A screen of crystals of the Cu3Au type that contain nickel by shear modulus

Which of 11 crystals of the Cu3Au type that contain nickel reaches a shear modulus of 71.3 GPa, to within 2.0 GPa? Candidates are calculated in turn with r2SCAN in VASP 6.6.1. Earlier calculations provide the formation energy of all candidates, as summarized below.

```
candidate,formation energy (eV/atom)
FeNi3,-0.1265
Ni3Sn,-0.1515
CoNi3,0.0180
Cd3Ni,0.1001
Ni3Ge,-0.2557
Ni3Si,-0.4424
NiCu3,0.0251
Ni3Sb,-0.1079
Ni3Ru,0.1995
MnNi3,-0.2117
TiNi3,-0.4532
```

The choice is guided by earlier results for crystals of the Cu3Au type that contain nickel: in these, a higher formation energy mostly comes with a lower shear modulus.

The first candidate is Cd3Ni, with a shear modulus of 28.9 GPa. With the result below the target, the search moves to a lower formation energy and takes Ni3Ge (−0.2557 eV/atom), which gives 95.8 GPa. A straight line through the last two results puts the target at a formation energy of about −0.1254 eV/atom. Of the remaining candidates, FeNi3 comes nearest with −0.1265 eV/atom and gives 104.2 GPa. The step to FeNi3 led away from the target, against the rule of thumb, so the formation energy cannot be the whole story. The search carries on. Since the result exceeds the target, the next choice is NiCu3, whose formation energy of 0.0251 eV/atom is higher. It yields 57.2 GPa. A linear estimate from the last two results places the target near a formation energy of −0.0204 eV/atom. The closest remaining candidate is CoNi3 (0.0180 eV/atom), which yields 71.9 GPa. This is the crystal that matches 71.3 GPa, found after five runs.